Adjustment of biaxial strain in the (001) plane to reach the required density of Al6Ni2PtRh3 (P4mm)

The objective was a density of 8.513 g/cm³ (tolerance 0.004 g/cm³) for Al6Ni2PtRh3 (P4mm), adjusted through the biaxial strain in the (001) plane. Runs were done in the unnamed code with r2SCAN+rVV10. The available runs covered -2.25, -1.5, -0.75 and 0 %, and nothing in between or beyond.

At 0 %, the initial run yielded 8.429 g/cm³. The last result was too low. The next setting, -0.75 %, was chosen on the side indicated by the fact that stretching a crystal usually lowers its density. It gave 8.455 g/cm³. A straight-line estimate through the last two results gave roughly -2.42 %. Rounded to the nearest available setting, -2.25 %, this yielded 8.511 g/cm³. This was within the tolerance, and the search ended after three runs.